# Finding the share of As replaced by Bi that gives YAs (rock salt) a chosen entropy at 298 K

At which share of As replaced by Bi does the entropy at 298 K of YAs (rock salt) reach 36.5 J/(K·mol of atoms), to within 0.5 J/(K·mol of atoms)? Calculations with PBEsol in VASP are used to find out. Calculations can be run only at the following settings: 0, 25, 50, 75 and 100 %.

At 0 %, the starting point, the result is 33.7 J/(K·mol of atoms). With the first run already at an end of the range and its value too low, there was just one direction left to go. Moving that way to 50 % gave 39.7 J/(K·mol of atoms). A linear estimate from the last two runs puts the target at roughly 23 %. We therefore run at 25 %, the closest available setting, and obtain 36.7 J/(K·mol of atoms). The value lies inside the tolerance, so the search finishes with three runs.

Below, the runs just described are listed in the order in which they took place.

```
share replaced (%)  entropy at 298 K (J/(K·mol of atoms))
0                                                    33.7
50                                                   39.7
25                                                   36.7
```